The question is at which biaxial strain in the (001) plane the volume per atom of Cd2TeSe (Cm) reaches 30.83 Å³, within 0.07 Å³. Calculations with PBEsol in the unnamed code answer it. No runs can be made at settings other than -2, -1, 0, +1 and +2 %.

The first setting is 0 %. It yields 31.03 Å³. The current value is too high. It is known that stretching a crystal usually gives it more volume. The next setting is chosen on that basis. The run uses -2 %. It gives 30.31 Å³.

The last two results define a straight line. It meets the target near -0.6 %. The next run is at -1 %, the nearest available setting, and gives 30.67 Å³. Between -1 % and 0 % there is no further setting. Their results enclose the target of 30.83 Å³. Each result is outside the tolerance. The nearest is -1 %. It gives 30.67 Å³. The target would be reached at about -0.6 % on a straight line.